### Pressure as a control parameter for the volume per atom of Al4Ga4AsN7 (Pm)

It is to be determined at which pressure the volume per atom of Al4Ga4AsN7 (Pm) reaches 12.06 Å³, within 0.02 Å³. This is answered by calculations with PET-OMat-S in UPET. Runs are possible at the following settings only: 0, 1.5, 3 and 4.5 GPa.

The first run is made at 0 GPa and gives 12.41 Å³.

Because pressure lowers the volume per atom and the current value is too high, 3 GPa is chosen for the next run. It yields 12.18 Å³.

The last two runs are joined by a straight line, which meets the target at roughly 4.6 GPa. A run at 4.5 GPa, the nearest available setting, yields 12.06 Å³.

The search is complete after three runs: the setting 4.5 GPa gives 12.06 Å³, which meets the target of 12.06 Å³.